We search 11 films that contain silver for an ionisation energy of 5.502 eV within 0.030 eV. The ionisation energy of each candidate is calculated separately with r2SCAN in the unnamed code. The crystal structures had been relaxed beforehand with a different method, PBEsol. Previous calculations give the band gap of all candidates. They are shown in the following table.

| candidate | crystal structure | film | band gap (eV) |
|---|---|---|---|
| InAgSe2(100) | P4/nmm | 7.9 Å | 0.183 |
| Ag2Te(010) | P2_1/c | 6.6 Å | 0.682 |
| CsAg3S2(100) | C2/m | 7.3 Å | 1.250 |
| LiTa2AgTe6(010) | C2/m | 7.3 Å | 0.172 |
| In2AgAuO4(11-20) | P-6m2 | 6.6 Å | 0.155 |
| Na2Ag3Cl5(010) | C2/m | 7.9 Å | 2.550 |
| AlGaAg2As2I2(100) | C2 | 12.3 Å | 1.184 |
| In2Ag3BiO6(010) | C2/m | 5.1 Å | 1.399 |
| In2CuAgS4(100) | I-4 | 11.2 Å | 1.229 |
| AlAgS2(11-20) | P3m1 | 12.2 Å | 1.966 |
| Ag2O(111) | Pn-3m | 8.1 Å | 0.769 |

The choice of candidates is guided by earlier results for films that contain silver. In these, the ionisation energy is mostly higher when the band gap is larger.

For InAgSe2(100), the first candidate, the ionisation energy is 4.847 eV. The result is below the target. A larger band gap is chosen next: CsAg3S2(100), with 1.250 eV, which gives 4.133 eV. The rule of thumb fails for CsAg3S2(100), whose result moved away from the target. The band gap does not account for everything. Since the value is too low, Na2Ag3Cl5(010) is taken next for its larger band gap of 2.550 eV. The result is 5.511 eV. The result agrees with the target of 5.502 eV within the tolerance. This crystal is the one looked for.